Selection of a crystal with a given Debye temperature from a set of crystals of space group Pa-3

The task is to identify which of 9 crystals of space group Pa-3 has a Debye temperature of 600 K within 8 K. Candidates are calculated one after another with rev-vdW-DF2, using VASP. The candidates are listed below together with their volume per atom, taken from earlier calculations.

| candidate | volume per atom (Å³) |
|---|---|
| MgSe2 | 22.52 |
| TiSe2 | 20.81 |
| TiTe2 | 26.34 |
| RuSe2 | 17.81 |
| HfTe2 | 29.45 |
| TiS2 | 17.80 |
| WSe2 | 19.97 |
| RuS2 | 14.88 |
| WS2 | 17.09 |

In earlier results for crystals of space group Pa-3, the volume per atom and the Debye temperature mostly change in opposite directions. This relation, limited to crystals of space group Pa-3, served as a guide in the search.

The search is started with HfTe2, which gives 197 K. This result is too low, so a crystal with a smaller volume per atom is taken next: RuS2, with a volume per atom of 14.88 Å³. It gives 603 K. This is within the tolerance of the target, 600 K, and this crystal is therefore identified as the one sought. The search ended after two runs.